The search covers 12 gallium-doped crystals that contain oxygen. Goal: a maximum gap near the Fermi level of 5.02 eV, within 0.20 eV. Each candidate is run separately with r2SCAN in VASP. The change in volume per atom of every candidate is known from earlier calculations and listed below.

| candidate | crystal structure | defect | change in volume (%) |
|---|---|---|---|
| CdGeO3 | R-3c | Ga-doped, cell of 40 atoms | 0.9 |
| WSnO4 | P2_13 | Ga-doped, cell of 24 atoms | -1.4 |
| MgCuO2 | P2_1/m | Ga-doped, cell of 32 atoms | 0.6 |
| ScZnInO4 | R3m | Ga-doped, cell of 28 atoms | 0.8 |
| Ba2ZnGe2O7 | P-42_1m | Ga-doped, cell of 24 atoms | 0.5 |
| LiNbO3 | R3c | Ga-doped, cell of 40 atoms | -0.5 |
| MgCdC2O6 | R-3 | Ga-doped, cell of 40 atoms | 1.4 |
| SiO2 | P3_221 | Ga-doped, cell of 27 atoms | 3.4 |
| Mg6ZnO7 | C2/m | Ga-doped, cell of 42 atoms | 1.6 |
| Al2SiO5 | Pnnm | Ga-doped, cell of 32 atoms | 1.2 |
| BaSi6N8O | Imm2 | Ga-doped, cell of 32 atoms | 2.1 |
| KAlSiO4 | P31c | Ga-doped, cell of 42 atoms | 2.3 |

The choice rests on earlier results for gallium-doped crystals that contain oxygen. There, the maximum gap near the Fermi level is mostly larger where the change in volume per atom is larger.

To begin, Ga-doped CdGeO3 was calculated. It gives 1.96 eV.

To bring the value up, the next candidate has a larger change in volume per atom: Ga-doped SiO2 (3.4 %). It returns 5.91 eV.

The last two points suggest, on a straight line, a change in volume per atom of about 2.8 %. With 2.3 %, Ga-doped KAlSiO4 is the closest remaining choice, giving 4.95 eV.

That matches 5.02 eV within the tolerance, so this is the crystal.